Among 12 crystals of three elements, the search looks for one whose estimated Vickers hardness comes to 5.6 GPa, give or take 0.5 GPa, calculating candidates one by one with PET-MAD-S 1.6+D3(BJ) in UPET.

For every candidate, the formation energy is known from previous calculations, as the following table shows.

\begin{tabular}{lrr}
\hline
candidate & structure & formation energy (eV/atom) \\
\hline
Ga3InSb4 & P3m1 & -0.1857 \\
Al6As5P & P3m1 & -0.6048 \\
GaIn4As5 & Imm2 & -0.3726 \\
In4SbAs3 & P-43m & -0.3070 \\
Al5AsN4 & I-4 & -1.2216 \\
In7Sb4P3 & R3m & -0.2156 \\
AlGa4As5 & R3m & -0.4747 \\
Ga2In3Sb5 & Cm & -0.1974 \\
AlGa4Sb5 & I-4 & -0.2146 \\
GaBN2 & P-4m2 & -0.7240 \\
AlGa2As3 & Cmc2\_1 & -0.4800 \\
Ga4InAs5 & I-4 & -0.4193 \\
\hline
\end{tabular}

Past results for crystals of three elements suggest that a higher formation energy mostly comes with a lower estimated Vickers hardness. The search leans on that tendency when picking candidates. The first candidate is AlGa4As5, and its estimated Vickers hardness comes out at 6.2 GPa. That is too high, so the next candidate should have a higher formation energy: Ga4InAs5, with -0.4193 eV/atom. It gives 5.7 GPa. With that, the target of 5.6 GPa is met within the tolerance, and the search has found its crystal after two runs.